Finding a crystal with a given minimum direct gap among crystals of three elements

The question was which of 11 crystals of three elements reaches a minimum direct gap of 1.79 eV within 0.10 eV, and we answered it by calculating one candidate at a time with PBEsol in SIESTA.

The volume per atom of every candidate is available from earlier calculations and is collected here.

```
candidate	volume per atom (Å³)
MgGeP2 (I-42d)	22.4
Lu2HgS4 (spinel)	23.9
Zn2SiO4 (I-42d)	11.2
Zn4HgS5 (R3m)	20.8
Cd3HgTe4 (R3m)	33.7
YGaN2 (P-4m2)	14.6
Mg4ZnO5 (I4/m)	9.5
Hf3SnO8 (Pmmm)	10.8
SrAg2Te2 (P-3m1)	28.5
Ti3GeO8 (P2/m)	10.2
CrBiO3 (R3c)	11.6
```

Since crystals of three elements with a larger volume per atom have mostly shown a smaller minimum direct gap in earlier results, the candidates are chosen with this in mind.

Starting with SrAg2Te2, we obtain 0.97 eV. The value is below the target, and the next candidate therefore has a smaller volume per atom. For MgGeP2, with 22.4 Å³, the result is 1.34 eV. Joining the last two results by a straight line suggests a volume per atom of roughly 15.0 Å³. The closest remaining candidate is YGaN2, at 14.6 Å³, which yields 1.75 eV. This lies within the tolerance around the target of 1.79 eV, so this crystal is the one sought, found after three runs.